**A search of crystals that contain carbon by elastic constant C11**

The question is which of 13 crystals that contain carbon has an elastic constant C11 of 95.3 GPa, within 20.0 GPa. I calculated the elastic constant C11 for one candidate at a time, with MACE-MPA-0 in MACE. From earlier calculations we have the formation energy for each candidate:

| candidate | formation energy (eV/atom) |
|---|---|
| TaNb2CN2 (P-3m1) | -0.853 |
| NbWSiC (R3m) | -0.203 |
| Zr4C3N (Pm-3m) | -1.131 |
| GaFe3C (Pm-3m) | -0.075 |
| PtSiSnC (P3m1) | 0.049 |
| Hf3CrC2N2 (P4mm) | -1.093 |
| TiCrC (R3m) | -0.360 |
| NbVC (P3m1) | -0.472 |
| Cd2AgCCl (P4/mmm) | 0.290 |
| TaV4C5 (I4/mmm) | -0.462 |
| Zr5C2N3 (I4/mmm) | -1.426 |
| Sc2Hf3BC4 (R3m) | -0.641 |
| Nb2CO (R-3m) | -1.225 |

I went by a trend seen in earlier results for crystals that contain carbon. Those with a higher formation energy mostly have a lower elastic constant C11.

TiCrC came first. Its elastic constant C11 is 310.4 GPa. Too high, so I picked Cd2AgCCl, whose formation energy is higher at 0.290 eV/atom. Its result is 103.9 GPa. That matches the target of 95.3 GPa. The search ends with this crystal, after two runs.